Using PBEsol in VASP, I searched for the pressure at which the calculated basal-plane lattice thermal conductivity at 300 K of AlN (wurtzite) equals 413 W/(m K) to within 6 W/(m K). Calculations can be carried out only at the following settings: 0, 5, 10 and 20 GPa.

My first run used 0 GPa and gave a value of 326 W/(m K). My first run, at an end of the range of settings, fell short of the target. With every remaining setting on one side of it, I continued with 5 GPa and obtained 372 W/(m K).

The last two runs, joined by a straight line, point to about 9.5 GPa. At 10 GPa, the closest available setting, I obtained 410 W/(m K). I consider the search complete at 10 GPa, where I obtain 410 W/(m K). In all, it required three runs.